The question for MgAl2O4 (spinel) is at which share of Al replaced by Ga its mean nearest-neighbour distance reaches 1.926 Å, within 0.003 Å. We answer it with r2SCAN calculations in VASP 6.6.1. The settings available for runs are 0, 25, 50, 75 and 100 %, and only those.

We start at 50 % and get 1.935 Å. Since the result is too high and a single run gives no direction, we add a run at 100 %, which gives 1.977 Å. The last step went the wrong way, so the next run is on the other side, at 25 %. It gives 1.927 Å. That is inside the tolerance, so the search stops here after three runs.